## Adjustment of biaxial strain in the (0001) plane to obtain a given minimum direct gap in LuYSe2F2 (R-3m)

The aim is to find the biaxial strain in the (0001) plane for which LuYSe2F2 (R-3m) has a minimum direct gap of 2.511 eV, to within 0.020 eV. Calculations with PBEsol, carried out in VASP, serve this purpose. The crystal structures used in these calculations had previously been relaxed with PBE. The set of permitted settings comprises -1.6, -0.8, 0, +0.8 and +1.6 % and nothing beyond these.

A first calculation is carried out at 0 % and returns 2.692 eV. This value is too high, and a single run does not indicate in which direction to proceed. A second run is therefore made at +1.6 %, giving 2.852 eV. A straight line fitted to the last two values meets the target at approximately −1.81 %. The run at −1.6 %, the setting closest to this estimate, returns 2.501 eV. The result is therefore close enough to the target of 2.511 eV, and the search ends after three runs.